Here is the search for a maximum zone-centre phonon frequency without LO shift of 373 cm⁻¹, within 20 cm⁻¹, among 12 crystals that contain aluminium. Each candidate was calculated in turn with SevenNet-l3i5 in SevenNet.

For guidance I had the mean atomic mass of all candidates already, as in this table.

```
candidate            mean atomic mass (u)
AlGa6N7 (C2/m)                      38.81
Al2Co3Ru3 (P-6m2)                   66.75
AlMo3 (Immm)                        78.71
Al2Cu2Rh (R3m)                      56.79
HfAl4C4 (P-3m1)                     37.16
Al3CuAg (P3m1)                      50.47
Al3AgAs2Se2 (P-4m2)                 62.08
Al6As5P (P3m1)                      47.29
Al2SnC2 (P-3m1)                     39.34
AlGa3Cu4O8 (P-3m1)                  38.65
Al8As3P5 (Pm)                       37.22
YSc6AlN8 (Pm)                       31.11
```

To choose, I relied on what earlier results show for crystals that contain aluminium: where the mean atomic mass is higher, the maximum zone-centre phonon frequency without LO shift is mostly lower.

Starting with YSc6AlN8, I got a maximum zone-centre phonon frequency without LO shift of 681 cm⁻¹.

To bring the value down, I chose Al2Cu2Rh, with a higher mean atomic mass of 56.79 u, and it gave 375 cm⁻¹.

That matches the target of 373 cm⁻¹, so the search among the crystals ended here after two runs.